This memo reports a search for the pressure at which ScTaO4 (Cmc2_1) has a density of 6.628 g/cm³, to within 0.040 g/cm³. All runs use MACE-MPA-0 in MACE 0.3.16. Only the following settings can be checked: 0, 5, 10 and 15 GPa.

Run 1 was made at 15 GPa and gave 6.866 g/cm³.

Current result: too high. It is known that pressure raises the density. That points to 10 GPa, which gives 6.636 g/cm³.

Since this is within tolerance, the search ends after two runs.